**Selecting from point defects in crystals that contain antimony by defect formation energy**

Among 12 point defects in crystals that contain antimony, we seek one whose defect formation energy is 2.574 eV, to within 0.100 eV. Runs in VASP with PBE give the defect formation energy candidate by candidate.

From earlier calculations, the candidates have the following maximum shifts of a host atom:

```
candidate     crystal structure                                                                        defect  max. shift of a host atom (Å)
SrCu2Sb2                 P4/nmm                             Cu-on-Sb antisite (5-fold site), cell of 30 atoms                          0.186
GaAlSb2                     R3m                                           Ga-on-Al antisite, cell of 28 atoms                          0.004
AlSb                     Cmc2_1  Sb interstitial, +1.2% biaxial strain in the (11-20) plane, cell of 33 atoms                          1.611
Mg3Sb2                    P-3m1                                             Cu interstitial, cell of 31 atoms                          0.429
Bi2Sb2Te4SeS                  –                             Te vacancy (site 2 of 4), sheet, cell of 19 atoms                          0.319
GaInSbP                    Pmm2   P-on-Sb antisite, −1.6% biaxial strain in the (001) plane, cell of 32 atoms                          0.212
Al2SbAs                     R3m                   As-on-Al antisite (next to 3 As and 1 Sb), cell of 28 atoms                          0.180
Sb2Te2Se                     Pm                                    Te vacancy (site 1 of 4), cell of 29 atoms                          0.536
NiSb2                      Pnnm                                             Sb interstitial, cell of 25 atoms                          2.165
Na2NbSbO6                    R3                                     O vacancy (3-fold site), cell of 39 atoms                          0.525
BiSbTe3                       –                   Te vacancy (next to 3 Bi and 3 Sb), sheet, cell of 19 atoms                          0.477
LiPd2Sb                 Heusler                                           Li-on-Pd antisite, cell of 32 atoms                          0.033
```

Earlier results on point defects in crystals that contain antimony guide the selection. Where the maximum shift of a host atom is larger, the defect formation energy is mostly higher as well.

The first candidate is the Cu-on-Sb antisite in SrCu2Sb2, with a defect formation energy of 1.592 eV. The result stays under the target. The next candidate, the Te vacancy in Sb2Te2Se, has a larger maximum shift of a host atom (0.536 Å) and gives 1.210 eV. For the Te vacancy in Sb2Te2Se, the value moves the wrong way. The maximum shift of a host atom alone does not settle the outcome. Since the value is too low, we choose the Sb interstitial in AlSb, whose maximum shift of a host atom is larger at 1.611 Å. Its result is 2.643 eV. This is the crystal sought. The search takes three runs in all.